Finding the share of Sc replaced by Al that gives YSc5N6 (P2/m) its target formation energy

At which share of Sc replaced by Al does the formation energy of YSc5N6 (P2/m) hit -1.69 eV/atom, within 0.04 eV/atom? We find out by running PBE calculations in VASP. We can run the calculations at 0, 20, 60 and 100 % and at no other settings.

At 60 %, the first result is -1.28 eV/atom. Too high so far. One run is not enough to know which way to go, so a second one at 20 % follows, giving -1.66 eV/atom. The search ends here, since this is within the tolerance. Total: two runs.